Choice of pressure for a target minimum direct gap in LiZnN (half-Heusler)

For LiZnN (half-Heusler), the minimum direct gap is to be brought to 0.85 eV, within 0.02 eV, by choice of pressure. Each run is a calculation with PBEsol in FLEUR. Runs can be carried out at 0, 5, 10 and 15 GPa and at no other setting.

At 0 GPa, the first run yields 0.71 eV.

The first run lies at a limit of the range, and its result is too low. Only one direction is left. The run at 5 GPa gives 0.86 eV.

The deviation from the target 0.85 eV is within the tolerance. The search ends here.